## Crystals that contain sodium: selection of a crystal with a given maximum zone-centre phonon frequency without LO shift

This search concerns 12 crystals that contain sodium, of which one with a maximum zone-centre phonon frequency without LO shift within 20.00 cm⁻¹ of 1446.36 cm⁻¹ is to be found. Each candidate is evaluated separately in UPET 0.3.1 with PET-MAD-S 1.6.

For guidance, the mean atomic mass of every candidate, known in advance, is tabulated below.

\begin{tabular}{lrr}
\hline
candidate & structure & mean atomic mass (u) \\
\hline
NaAlSi & P4/nmm & 26.0 \\
Cs2NaCl3 & P-3m1 & 65.9 \\
NaBi & P4/mmm & 116.0 \\
NaSb & P4/mmm & 72.4 \\
KNa2SbCl6 & P4/m & 42.0 \\
Na2PtSi2 & P-3m1 & 59.4 \\
KNaAgI3 & Pmm2 & 91.8 \\
Na2CdGe & F-43m & 57.8 \\
Na2BrN & P-6m2 & 35.0 \\
NaBiSe2 & R-3m & 97.5 \\
Na2SrSiS4 & I-42m & 36.2 \\
NaPTeSe & R3m & 65.1 \\
\hline
\end{tabular}

In earlier results for crystals that contain sodium, the mean atomic mass and the maximum zone-centre phonon frequency without LO shift mostly move in opposite directions: a higher mean atomic mass goes with a lower maximum zone-centre phonon frequency without LO shift. This trend is used in selecting the next candidate.

The search begins with NaBi, giving 165.53 cm⁻¹.

To bring the value up, the next pick had a lower mean atomic mass. It was Na2BrN, whose mean atomic mass was 35.0 u, and the result was 1455.28 cm⁻¹.

The value falls within the tolerance, so the search was stopped at this crystal.